I ask at which share of Pb replaced by Ge the mean nearest-neighbour distance of SnPb3Se4 (Pm-3m) reaches 2.9150 Å, within 0.0100 Å, and answer it with PBEsol calculations in the unnamed plane-wave code. Only the settings 0, 33.3, 66.7 and 100 % are open to calculation.

A first calculation at 33.3 % yields 2.9778 Å. That is too high, and one run does not show which way to go, so I make a second run at 100 %. It gives 2.8380 Å. A linear estimate from the last two runs puts the target near 63 %. I run at 66.7 %, the closest available setting, and get 2.9135 Å. This meets the target of 2.9150 Å within the tolerance, so no further run is needed.

Below, in order of execution, are all the runs covered in this entry.

| share replaced (%) | mean nearest-neighbour distance (Å) |
|---|---|
| 33.3 | 2.9778 |
| 100 | 2.8380 |
| 66.7 | 2.9135 |